### A search among crystals that contain cobalt for a prescribed density

The task is to identify which of 9 crystals that contain cobalt has a density of 10.163 g/cm³, within 0.200 g/cm³. The density is calculated with SevenNet-l3i5 in SevenNet 0.13.0, one candidate at a time. For all candidates, the mean atomic mass is available in advance, as shown below.

```
candidate            mean atomic mass (u)
Co2Ni2SiGe3 (Pm)                     60.2
Co2Pt3Si10 (I4/mmm)                  65.6
AlCoAg (R3m)                         64.6
FeCoNiPt (Pmmm)                      92.1
FeCo2Si6 (P-3m1)                     38.0
CoNiTe2 (P-3m1)                      93.2
CrCoF4 (Cmmm)                        31.2
CoPt2Si6 (I4/mmm)                    68.6
Co8CuAg2Ir (Pm)                      78.6
```

Since earlier results for crystals that contain cobalt show a higher density mostly where the mean atomic mass is higher, the candidates are chosen with this in view.

FeCo2Si6 is calculated first. Its density is 4.895 g/cm³. This is too low, so a crystal with a higher mean atomic mass is taken next. The choice is Co8CuAg2Ir, with a mean atomic mass of 78.6 u, and it gives 10.301 g/cm³. This crystal therefore meets the target of 10.163 g/cm³, and the search concludes after two runs.